This entry seeks the strain along [001] under uniaxial stress at which MnFe6Co (P4/mmm) has a mean nearest-neighbour distance of 2.4530 Å. A deviation of 0.0004 Å is accepted. The runs use SevenNet-l3i5 in SevenNet 0.13.0. Only the settings -1.5, -0.75, 0, +0.75 and +1.5 % are available for runs.

Starting at 0 % gives a value of 2.4573 Å. The value so far is too high. It is known that stretching a crystal usually moves its atoms apart. The next setting is chosen on the side this points to. That setting is −1.5 %. It gives 2.4532 Å. This lies within the tolerance, and the search ends.